# Choosing the strain along [001] under uniaxial stress that gives ZnCdO2 (P4/mmm) a target volume per atom

This search seeks the strain along [001] under uniaxial stress for which the volume per atom of ZnCdO2 (P4/mmm) equals 11.646 Å³ within 0.007 Å³. All runs are PBEsol calculations in VASP. Only the settings 0, +1.2, +2.4 and +3.6 % are available for calculation.

At +3.6 %, the first run yields 11.751 Å³. The search has so far given a value that is too high. We used the fact that stretching a crystal usually gives it more volume to choose the next setting. That setting is +1.2 %. The result is 11.646 Å³. The target is met within the tolerance. The search ends with this run.